**Data for crystals that contain potassium: locating a given formation energy**

Calculations with r2SCAN in GPAW 26.7.0 are used to find, among 12 crystals that contain potassium, one whose formation energy is -0.780 eV/atom within 0.080 eV/atom. Candidates are taken one at a time. The mean atomic mass of each candidate is already known and is listed below.

```
candidate   structure  mean atomic mass (u)
KLaZrHfO6         I-4                  54.4
K5CuSe3         P-62m                  55.1
K2TiAg2Te4   P4_2/mcm                  94.7
K6NbVSe8           R3                  63.1
CsKHfH6O6          R3                  30.2
KNbSe3            R3m                  73.8
K2SeBr6         Fm-3m                  70.7
KScPb2Se6        Amm2                  97.2
K2TaNbO6       P4/mmm                  44.8
K2PdF4         P4/mmm                  37.2
RbKNiF6         F-43m                  33.0
KCdHCO3         P-6m2                  30.4
```

Previous work on crystals that contain potassium shows that a higher mean atomic mass usually goes with a higher formation energy. Within crystals that contain potassium, this serves as a guide when choosing which candidate to calculate.

The search starts with KNbSe3, which gives -0.976 eV/atom. That falls short, so the next candidate is K2TiAg2Te4, with a higher mean atomic mass of 94.7 u. The calculation gives -0.825 eV/atom. Being within the tolerance, this crystal satisfies the search, and no further candidates are examined.